# Choice of biaxial strain in the (111) plane for a target density of BaF2 (fluorite)

The density of BaF2 (fluorite) should reach 4.81 g/cm³, within 0.01 g/cm³. The biaxial strain in the (111) plane needed for this is found by PET-OMat-S calculations in UPET 0.3.1. Results can be obtained for -3, -2, -1 and 0 %, but not for intermediate or other settings.

A first run at 0 % gives 4.70 g/cm³. The value so far is too low. Since stretching a crystal usually lowers its density, the next setting is −2 %, which gives 4.80 g/cm³. The result is within tolerance, which ends the search after two runs.